Among 12 crystals that contain gallium, the one with a mean nearest-neighbour distance of 1.97 Å is to be found, to within 0.03 Å. The candidates are calculated one at a time in Quantum ESPRESSO with PBE.

For all candidates, the mean atomic mass is known in advance. It is given in the table below.

```
candidate   structure  mean atomic mass (u)
Ga4BAs5           R3m                 66.43
GaNi2        P6_3/mmc                 62.37
GaNiCuAg        F-43m                 74.96
AlGaAsN           R3m                 46.41
AlGaCu2O4       P-3m1                 35.97
Ga3InAsP3        Amm2                 61.48
AlGa5In2N8       P3m1                 44.83
Ga5Sb2As3         R3m                 81.69
Ga2B3SbN6        P3m1                 31.47
Ga2AsP          P-4m2                 61.34
NaGaO2         Pna2_1                 31.18
Ga2SbP           R-3m                 73.05
```

In earlier results for crystals that contain gallium, crystals with a higher mean atomic mass mostly showed a larger mean nearest-neighbour distance. Candidates are therefore picked with this trend in mind.

The first candidate is Ga2B3SbN6, for which a mean nearest-neighbour distance of 1.72 Å is obtained. The result lies below the target. For this reason AlGa5In2N8 is taken next, as its mean atomic mass is higher (44.83 u). A value of 1.98 Å is obtained. Since the result is close enough to the target, 1.97 Å, this crystal is taken as the answer.